Using the unnamed code at the r2SCAN+D3(BJ) level, I search 11 films that contain oxygen for an electron affinity of 5.976 eV, with a tolerance of 0.200 eV, calculating one candidate at a time. The geometries come from an earlier relaxation with r2SCAN, not from the method used for the properties.

For each candidate, earlier calculations provide the band gap, which I list below.

```json
[
  {"candidate": "SrBiClO2(100)", "crystal structure": "Cmcm", "film": "8.5 Å", "band gap (eV)": 2.1},
  {"candidate": "Nb2Cu3O8(001)", "crystal structure": "P-1", "film": "5.8 Å", "band gap (eV)": 0.5},
  {"candidate": "ZrTiO4(110)", "crystal structure": "C2/m", "film": "3.7 Å", "band gap (eV)": 4.3},
  {"candidate": "LuGaO3(11-20)", "crystal structure": "R3c", "film": "5.4 Å", "band gap (eV)": 3.2},
  {"candidate": "La3LuO6(010)", "crystal structure": "Cm", "film": "7.7 Å", "band gap (eV)": 3.2},
  {"candidate": "Ga2O3(001)", "crystal structure": "C2/m", "film": "11.3 Å", "band gap (eV)": 1.8},
  {"candidate": "Al2Ga2GeO8(001)", "crystal structure": "C2/m", "film": "15.2 Å", "band gap (eV)": 2.2},
  {"candidate": "Zn2CuAs2O8(001)", "crystal structure": "P-1", "film": "12.6 Å", "band gap (eV)": 1.7},
  {"candidate": "Sr2HfSiO6(110)", "crystal structure": "Fm-3m", "film": "10.9 Å", "band gap (eV)": 1.8},
  {"candidate": "SrBiIO2(100)", "crystal structure": "Cmcm", "film": "8.8 Å", "band gap (eV)": 1.4},
  {"candidate": "KSbO3(10-11)", "crystal structure": "R-3", "film": "18.2 Å", "band gap (eV)": 3.2}
]
```

Since earlier results for films that contain oxygen mostly pair a larger band gap with a smaller electron affinity, I use the band gap to pick which candidate to try.

SrBiClO2(100) is calculated first and gives 3.933 eV.

The value lies below the target, so I select Nb2Cu3O8(001), with a smaller band gap of 0.5 eV. I find 6.113 eV.

I therefore take this crystal as the one I was looking for, since its result meets the target within the tolerance. In total I made two runs.